This part of the report searches for the strain along [0001] under uniaxial stress that gives Ge3N4 (P6_3/m) a band gap of 1.885 eV, within 0.003 eV, based on calculations with PBE in VASP. Only the settings -2, -1, 0, +1 and +2 % were available for the runs.

The first run, at 0 %, gives 1.864 eV. Since the value is too low and a single run cannot tell which direction to move in, a second run at +1 % was needed, and it gives 1.824 eV. The previous step went the wrong way, and so the next run at -1 %, on the other side, gives 1.886 eV. This is close enough to the target of 1.885 eV, so the search ended after three runs.